This page tracks a search for the share of Zr replaced by Hf that brings the bulk modulus of ZrN (rock salt) to 284.6 GPa within 1.0 GPa, with each run done in VASP at the r2SCAN level. Because runs can only be done at 0, 25, 50, 75 and 100 %, the question has to be settled at one of these settings.

At 0 %, the first calculation yields 264.4 GPa.

Since the extreme setting we began with gave a value that was too low, the search could only proceed in one direction. Running 50 % next gave 276.8 GPa.

The linear estimate from the last two runs is about 81 %. The closest setting we can use is 75 %, which yields 284.7 GPa.

With that, the result sits within the tolerance of the target, and the search closes after three runs.